### How the biaxial strain in the (0001) plane can be chosen to give WTeSe (P3m1) a set minimum direct gap

The question for WTeSe (P3m1) is this: at which biaxial strain in the (0001) plane does its minimum direct gap come to 0.346 eV, within 0.020 eV? Calculations with LDA in PySCF will tell us. All crystal structures had first been relaxed with rev-vdW-DF2, and the calculations were then carried out on those structures. The only settings at which we can run the calculation are -3.6, -2.4, -1.2 and 0 %.

The first run, at -3.6 %, gives 0.793 eV. The first run was made at one end of the range of settings, and its value came out too high. Only settings on one side of it are left to try, so we turn next to -2.4 %, which gives 0.696 eV. We are moving in the right direction but have not gone far enough. Continuing to -1.2 %, we obtain 0.511 eV. By a linear estimate from the last two runs, the target should lie at about -0.1 %. The run at 0 %, the nearest setting available, gives 0.347 eV. This meets the target of 0.346 eV within the tolerance, which brings the search to an end.